# Determination of the biaxial strain in the (0001) plane required for a target strain normal to the plane in Rh3Pb2S2 (R-3m)

The strain normal to the plane of Rh3Pb2S2 (R-3m) was calculated with the unnamed code at the r2SCAN level for several values of the biaxial strain in the (0001) plane, until a value of -0.647 % was reached within 0.100 %. Runs can be performed only at the settings -1.6, -0.8, +0.8 and +1.6 %, and no intermediate values are accessible.

The first calculation, performed at -1.6 %, yielded 1.529 %.

The value obtained so far was too high. Since a crystal that is stretched in a plane usually gets thinner across it, the search moved to +0.8 %, which gave -0.712 %. This is within the tolerance, and the search was therefore ended.